We look for the biaxial strain in the (0001) plane that brings the volume per atom of ZrHfAl4C5 (R3m) to 12.171 Å³, within 0.030 Å³, using PBEsol calculations in VASP. Only the settings 0, +1, +2 and +3 % are available for runs.

The search starts at 0 %, which gives 11.795 Å³. So far the value is too low, and stretching a crystal usually gives it more volume. Hence the next run uses +1 %. Result: 11.980 Å³.

By a straight line through the last two points, the target lies at about +2.0 %. +2 % is nearest and gives 12.166 Å³. This lies within the tolerance of the target, so no further run is needed. Total: three runs.